Objective: find the biaxial strain in the (10-10) plane at which the minimum direct gap of Pb2SeS (R-3m) reaches 0.874 eV within 0.007 eV. Each run is an HSE06@PBE calculation in GPAW. Prior to these calculations, all structures were relaxed with PBE. Runs are available only at the following settings: -1.2, 0, +1.2 and +2.4 %.

First run: setting 0 %, result 0.808 eV.

Since the value falls short of the target and a single point gives no slope, a run at +1.2 % follows. Result: 0.852 eV.

Direction correct, step insufficient. Next run at +2.4 %: 0.876 eV.

This value lies within the tolerance around the target of 0.874 eV, so the search stops here.